## Tuning the volume per atom of Cu2ZnSnS4 (I-4) by strain along [001] under uniaxial stress

Calculations with PBEsol in VASP are used to find the strain along [001] under uniaxial stress at which Cu2ZnSnS4 (I-4) attains a volume per atom of 19.31 Å³, to within 0.01 Å³. Runs can be carried out at -3, -2, -1 and 0 %, and at no other setting.

At 0 %, the initial run gives 19.44 Å³. It is known that stretching a crystal usually gives it more volume. As the result so far is too high, the search moves to -1 %, where the value is 19.40 Å³.

A straight line through the last two runs reaches the target at about -3.2 %. The nearest available setting is -3 %, which gives 19.31 Å³. This satisfies the tolerance, which concludes the search.